**Choosing the pressure that gives AuC6 (P6/mmm) its target density**

Task: determine the pressure for which the density of AuC6 (P6/mmm) equals 6.072 g/cm³ to within 0.070 g/cm³, using PET-OMAD-S calculations in UPET 0.3.1. Calculations can only be run at the following settings: 0, 3, 6, 9 and 12 GPa.

A first calculation at 0 GPa yields 5.109 g/cm³.

The value so far is too low. Since pressure raises the density, the next setting to try is 6 GPa, which gives 6.048 g/cm³.

That is close enough to the target, so we stop here.